This search concerns YHg (CsCl type). We want the biaxial strain in the (001) plane at which its strain normal to the plane is -2.93 %, within 0.30 %. All runs use vdW-DF-cx in SIESTA. Pick the setting from this list: -2, -1, +1 and +2 %. Other values cannot be run.

Run 1 is at -2 %. We get 3.02 %. With +1 % we get -1.43 %. We chose this setting because the last value was too high and a crystal that is stretched in a plane usually gets thinner across it. A straight line through the last two points crosses the target near +2.0 %. The closest setting we can run is +2 %. It gives -2.92 %. This is close enough to -2.93 %. We stop after three runs.